This search looks for the strain along [001] under uniaxial stress that brings the volume per atom of Zn2Cd3Se2S3 (Cm) to 23.930 Å³ (tolerance 0.010 Å³). Calculations use Stillinger-Weber in LAMMPS. The available settings are limited to 0, +0.75, +1.5 and +2.25 %, and the answer must be sought among these.

We started at 0 % and got 23.838 Å³.

With the value too low and knowing that stretching a crystal usually gives it more volume, we step over to +1.5 %. That run gives 24.020 Å³.

A straight line through the last two runs hits the target at about +0.76 %. The nearest available setting is +0.75 %, which gives 23.927 Å³.

This falls within the tolerance of the target, and the search ends after three runs.

Below is the full list of runs described above, kept in run order.

\begin{tabular}{lr}
\hline
strain (\%) & volume per atom (Å³) \\
\hline
0 & 23.838 \\
1.5 & 24.020 \\
0.75 & 23.927 \\
\hline
\end{tabular}